## Matching a required density within crystals of space group P6_222

Among 15 crystals of space group P6_222, I looked for one with a density of 8.891 g/cm³ to within 0.400 g/cm³, running PBE in GPAW on one candidate after the other.

Here is the mean atomic mass for all candidates, which was known beforehand.

| candidate | mean atomic mass (u) |
|---|---|
| NbPb2 | 169.1 |
| WPb2 | 199.4 |
| TaAl2 | 78.3 |
| CrSi2 | 36.1 |
| SiSe2 | 62.0 |
| Mg2Ni | 35.8 |
| NbSi2 | 49.7 |
| TaAs2 | 110.3 |
| CO2 | 14.7 |
| NbGa2 | 77.5 |
| LaPt2B | 135.0 |
| GeO2 | 34.9 |
| NbGe2 | 79.4 |
| SiO2 | 20.0 |
| WSi2 | 80.0 |

The choice follows a trend seen in earlier results for crystals of space group P6_222: those with a higher mean atomic mass mostly have a higher density as well.

The first candidate is NbGa2, with a density of 7.563 g/cm³. That is too low, so the next pick has a higher mean atomic mass: TaAs2, with 110.3 u. It gives 10.755 g/cm³. From the last two results, the linear estimate is a mean atomic mass of about 91.1 u. Among those left, WSi2 is nearest with 80.0 u. It gives 9.730 g/cm³. The result is above the target, so I moved to a crystal with a lower mean atomic mass, namely TaAl2 at 78.3 u. It gives 7.687 g/cm³. To bring the value up, the next candidate has a higher mean atomic mass: NbGe2 (79.4 u). The result is 8.040 g/cm³. After five runs, the search ends without a match. Going by the results so far and the rule that guided the search, the crystal we want should have a mean atomic mass between 79.4 u and 80.0 u, but none of the untried candidates falls in that window. The closest result was that of WSi2, at 9.730 g/cm³.